Which shear strain between [0001] and [1-100] gives SiC (P6_3mc) the band gap we want?

For SiC (P6_3mc), which shear strain between [0001] and [1-100] gives a band gap of 1.961 eV, within 0.010 eV? I find out by running PBEsol calculations in the unnamed code. You can choose among 0, +1.5, +3 and +4.5 %, since these are the settings at which runs can be done.

At 0 %, the first result is 2.117 eV.

My first run already used a setting at one end of the range, and its value came out too high. That leaves only settings on one side, so I try +1.5 % next. It gives 2.062 eV.

The linear estimate from the last two runs is about +4.3 %. I use +4.5 %, the nearest available setting, which gives 1.855 eV.

By a straight line through the two most recent points, the target lies at about +3.0 %. At +3 %, the closest setting I can use, I get 1.967 eV.

This meets the target of 1.961 eV within the tolerance, and the search stops.